For Sr2MgCu2Bi2O8 (I4/mmm), find the pressure at which the density comes to 7.297 g/cm³ within 0.020 g/cm³. Each run is a calculation with PBE+D3(BJ) in VASP. The setting must be one of 0, 1.5, 3, 4.5 and 6 GPa, as no other runs are possible.

Starting at 0 GPa, the result is 6.979 g/cm³. So far the result is too low, and pressure raises the density. This points to 3 GPa as the next setting. It gives 7.197 g/cm³. Drawing a straight line through the last two results puts the target at about 4.4 GPa, so 4.5 GPa is run next and gives 7.295 g/cm³. That result is close enough to the target of 7.297 g/cm³, and the search stops after three runs.

Each run mentioned above appears in the following table, in the order it was made.

| pressure (GPa) | density (g/cm³) |
|---|---|
| 0 | 6.979 |
| 3 | 7.197 |
| 4.5 | 7.295 |